We searched for the pressure that brings the volume per atom of Al2CoCu (P4/mmm) to 11.618 Å³ within 0.030 Å³, calculating each setting with PBEsol in VASP. The available runs are restricted to 0, 2.5, 5, 7.5 and 10 GPa, and intermediate settings were not computed.

The search began at 0 GPa, where the value is 12.055 Å³. So far the result is too high. Because pressure lowers the volume per atom, the search continued with 2.5 GPa and obtained 11.871 Å³.

A linear estimate from the last two runs points to about 5.9 GPa. We used 5 GPa, as near to this as possible, and found 11.702 Å³. Since the value moved toward the target without reaching it, we went on to 7.5 GPa, which yields 11.543 Å³. The search ends without a match. The settings 5 GPa and 7.5 GPa are neighbours, and the target of 11.618 Å³ falls between their results, yet both miss the tolerance. The closest result, 11.543 Å³, comes from 7.5 GPa. Interpolating linearly between the two suggests about 6.3 GPa.